Among 10 crystals of space group P3m1, one with an effective electron mass of 0.11 mₑ, within 0.02 mₑ, is sought. Each candidate gets a separate PBE calculation in Quantum ESPRESSO 7.5. The crystal structures were relaxed beforehand with PBEsol. Earlier calculations give the band gap of each candidate:

```
candidate   band gap (eV)
Mg2Cd4SeS5          1.036
YScInN3             1.188
Al2InAs3            0.840
Zn2TeSe             0.559
ZnCdHgS3            0.551
In2BN3              0.399
Y2GaBN4             0.799
Al2InP3             1.294
Si3SnO8             3.239
TiGeC2              1.377
```

Earlier results for crystals of space group P3m1 show that a larger band gap mostly goes with a larger effective electron mass. This guides the choice.

First calculated is Y2GaBN4: 0.21 mₑ. A smaller band gap should lower the result, so ZnCdHgS3 (0.551 eV) follows and gives 0.08 mₑ. Linear estimate: a band gap of about 0.608 eV. Nearest remaining candidate: Zn2TeSe, at 0.559 eV, giving 0.10 mₑ. The search ends here. This crystal meets the target of 0.11 mₑ.